Which of 15 crystals that contain cadmium has a Young's modulus of 72.21 GPa, to within 2.00 GPa? I answer it with Stillinger-Weber in LAMMPS, one candidate after another.

The table below lists the mean nearest-neighbour distance of each candidate from earlier calculations.

```
candidate,mean nearest-neighbour distance (Å)
Cd2Hg6SeS7 (Cm),2.54
Cd8Te7Se (Pmm2),2.76
Cd3Hg3TeSe2S3 (P31m),2.57
ZnCd3SeS3 (P3m1),2.47
Zn2CdSe3 (P3m1),2.48
Zn5CdSe4S2 (R3),2.42
Cd5Te2SeS2 (R3m),2.61
ZnCd5Se4S2 (P3m1),2.53
Zn2Cd3HgTe6 (Cm),2.71
Cd4HgSe2S3 (R3m),2.55
ZnCd3SeS3 (Pm),2.46
Zn4CdTeS4 (R3m),2.40
Zn3Cd5SeS7 (R3m),2.43
Cd4HgSe4S (R3m),2.59
Zn3Cd3Te5S (P3m1),2.63
```

I let earlier results for crystals that contain cadmium guide the choice. In those, the Young's modulus is mostly lower where the mean nearest-neighbour distance is larger.

Zn2CdSe3 goes first, at 76.92 GPa. Since the result lies above the target, I pick Cd2Hg6SeS7, whose mean nearest-neighbour distance is larger at 2.54 Å. It gives 71.23 GPa. It falls within the tolerance, so this crystal is the one, found after two runs.